Finding the share of S replaced by N that gives Cu3SbS4 (I-42m) a chosen density of states near the Fermi level

Let me now determine at which share of S replaced by N the density of states near the Fermi level of Cu3SbS4 (I-42m) equals 0.43 states/eV per atom to within 0.02 states/eV per atom. I calculate it with HSE06, running the unnamed code. For this question I work with the settings 0, 6.25, 12.5 and 25 % only, because those are the ones at which a run can be done.

My first calculation is at 12.5 %. It gives 0.33 states/eV per atom. Too low, then. I do not yet know which way to move, so I try 0 %, which gives 0.01 states/eV per atom. The value moved the wrong way. I try 25 %, on the opposite side, and obtain 0.42 states/eV per atom. This is near enough to 0.43 states/eV per atom, and the search is finished.